The density of NiPdSiGe (Pmc2_1) as a function of biaxial strain in the (001) plane

At which biaxial strain in the (001) plane does the density of NiPdSiGe (Pmc2_1) reach 7.93 g/cm³, within 0.01 g/cm³? This is answered by calculations with PET-MAD-S 1.6 in UPET 0.3.1. Runs can be carried out at -1, 0, +1 and +2 %, and at no other setting.

A first calculation at 0 % gives 7.86 g/cm³. The value so far is too low. Since stretching a crystal usually lowers its density, the next setting is -1 %, which gives 7.93 g/cm³. This agrees with the target of 7.93 g/cm³ to within the tolerance, which ends the search after two runs.